# Tuning the lattice parameter c of Al2GaPtRu2 (Cmmm) by pressure

Aim of this experiment: find the pressure that brings the lattice parameter c of Al2GaPtRu2 (Cmmm) to 3.0550 Å (tolerance 0.0020 Å). Method: PET-OMat-S, as implemented in UPET. No settings other than 0, 2.5, 5, 7.5 and 10 GPa can be used for a run.

The first run, at 0 GPa, gives 3.0932 Å. Known from physics: pressure usually shortens the lattice parameters. With the current value too high, the search moves to 5 GPa and obtains 3.0666 Å.

A straight line through the last two runs reaches the target at about 7.2 GPa. The nearest available setting is 7.5 GPa, which gives 3.0546 Å. With this, the target of 3.0550 Å is met within the tolerance, and the search stops.